## Worked solution: a target density among crystals of two elements

Question: which of these 11 crystals of two elements reaches a density of 3.21 g/cm³, within 0.20 g/cm³? I answer it by calculating candidates one by one with r2SCAN in VASP.

Below is the mean atomic mass of every candidate, known before the search.

| candidate | structure | mean atomic mass (u) |
|---|---|---|
| NbRh | Pmma | 97.91 |
| ScTl | rock salt | 124.67 |
| BaCu | rock salt | 100.44 |
| CsAs | CsCl type | 103.92 |
| GaP | I-4m2 | 50.35 |
| ZnS | P3m1 | 48.72 |
| CO | CsCl type | 14.00 |
| TiCd | P4/nmm | 80.14 |
| AlN | P6_3mc | 20.49 |
| GaAs | zinc blende | 72.32 |
| Ti3C2 | P-3m1 | 33.52 |

In earlier results for crystals of two elements, the density is mostly higher when the mean atomic mass is higher. This tells me which candidate to try.

My first choice is NbRh, which gives 10.32 g/cm³.

To bring the value down I need a lower mean atomic mass, so I calculate CO (14.00 u) and find 3.00 g/cm³.

I draw a straight line through the last two results. It meets the target at a mean atomic mass near 16.41 u, so I take AlN, with 20.49 u, and get 3.27 g/cm³.

With this I have found the crystal for the target of 3.21 g/cm³ after three runs.